**A survey of crystals of three elements for a target mean nearest-neighbour distance**

Calculations with the unnamed code, using HSE06, are performed candidate by candidate in order to find which of 13 crystals of three elements has a mean nearest-neighbour distance of 1.8972 Å, within 0.0300 Å.

The candidates, together with their mean atomic mass, already known, are set out below.

```
candidate  structure  mean atomic mass (u)
ZnSiO3           R3c                    28
Ti2TaC3         Immm                    52
Al3NiRh2      P4/mmm                    58
Ga3PN2        Cmc2_1                    45
BaNiS3      P6_3/mmc                    58
ScAl3N4         Amm2                    23
BaZn2Ni          R3m                    82
HfTi3Ge2        I4mm                    78
Sr2CuO3         Immm                    48
Ba2Cu2O3        C2/m                    64
TaWMo4          Cmmm                   125
TiPd3Si8       Pm-3m                    49
BaMgGa3        I-4m2                    74
```

Among crystals of three elements, a higher mean atomic mass has generally gone together with a larger mean nearest-neighbour distance in earlier results. The search makes use of this.

1. First in line is TiPd3Si8, with a calculated mean nearest-neighbour distance of 2.5069 Å.
2. The next candidate, ScAl3N4, has a lower mean atomic mass, namely 23 u, since the last result was too high. Its value is 1.8957 Å.

The result agrees with the target of 1.8972 Å to within the tolerance, so this crystal is the one required.